**Tuning the mean nearest-neighbour distance of LiZn (R-3m) by pressure**

Here the pressure is varied until the calculated mean nearest-neighbour distance of LiZn (R-3m) lies within 0.0050 Å of 2.6093 Å. All runs use PBEsol in VASP 6.6.1. Runs are possible only at the following settings: 0, 1.5, 3 and 6 GPa.

At 0 GPa, the starting point, the result is 2.6987 Å. The value obtained so far is too high. Because pressure usually brings the atoms closer together, the search moves to 3 GPa, which gives 2.6462 Å. Following a straight line through the previous two runs, the target should lie near 5.1 GPa. The nearest setting that can be used is 6 GPa, and it yields 2.6067 Å. Since the result falls inside the tolerance, the search is complete after three runs.